Calculations with SevenNet-l3i5 (SevenNet) are used to find the biaxial strain in the (111) plane that brings the in-plane stress of Hf3GeO8 (P-43m) to -3.3 GPa, within 0.6 GPa. Calculations are available only at the following settings: -2, -1, +1 and +2 %.

An initial run at +1 % gives 3.0 GPa. The current value is too high. Since more stretching needs more tensile stress, the next run uses -2 % and gives -6.0 GPa. A linear fit to the two most recent results places the target near -1.1 %. At -1 %, the nearest setting available, the result is -3.0 GPa. This agrees with the target within the tolerance. The search ends after three runs.